At what strain along a shortest lattice vector under uniaxial stress does the minimum direct gap of WSeS (single layer) reach 1.958 eV, within 0.010 eV? Calculations with GFN1-xTB in tblite answer this question. Runs are possible at 0, +0.75, +1.5 and +2.25 % and at no other setting.

Starting at 0 %, we obtain 2.094 eV. The opening run sat at one end of the range of settings. Its value is too high. This leaves only the settings on one side. The search continues with +1.5 %, which yields 1.990 eV. A linear estimate from the last two runs puts the target near +1.96 %. We run at +2.25 %, the closest available setting, and obtain 1.939 eV. The results for +1.5 % and +2.25 % enclose the target of 1.958 eV. These two settings are adjacent among those available. Neither is close enough to the target. The better of the pair is +2.25 %, at 1.939 eV. A straight line through both results crosses the target at roughly +1.97 %.

For reference, the next table records every run in this section. The rows follow the order in which the runs were made.

```
strain (%)  minimum direct gap (eV)
0                             2.094
1.5                           1.990
2.25                          1.939
```